Which biaxial strain in the (0001) plane gives the wanted maximum zone-centre phonon frequency without LO shift for RbKSn2O3 (R-3m)

Target: a maximum zone-centre phonon frequency without LO shift of 597.71 cm⁻¹ for RbKSn2O3 (R-3m), within 2.00 cm⁻¹. The setting to vary is the biaxial strain in the (0001) plane. All runs use SevenNet-0+D3(BJ) in SevenNet 0.13.0. Settings are fixed in advance. They are -1, -0.5, 0, +0.5 and +1 %, and runs are possible at these only.

The search starts at 0 %. The result is 610.49 cm⁻¹. Too high so far. To find the direction, the next run is at -0.5 %. The result is 618.51 cm⁻¹.

The last two runs suggest, on a straight line, a setting of about +0.80 %. The nearest available one is +1 %. At +1 %, the value is 594.74 cm⁻¹. Between 0 % and +1 %, the value passes the target. The run at +0.5 % splits that range. It yields 602.62 cm⁻¹. The search ends without a match. The results for +0.5 % and +1 % bracket 597.71 cm⁻¹. No setting lies between them. Neither is close enough. The best is +1 %, which gives 594.74 cm⁻¹. A line through both results crosses the target near +0.81 %.